Search over pressure for a target lattice parameter a in CoNi2S4 (spinel)

We asked at which pressure the lattice parameter a of CoNi2S4 (spinel) reaches 9.082 Å, to within 0.010 Å, and answered this with PBEsol calculations in the unnamed code. The setting can take only the values 0, 4, 8 and 12 GPa, and no other values were available for the calculations.

The first run, at 0 GPa, gives 9.240 Å. At this point the value is too high. It is known that pressure usually shortens the lattice parameters. Following this, we chose 8 GPa, which gives 9.089 Å. This is within the tolerance of the target, and the search ends here.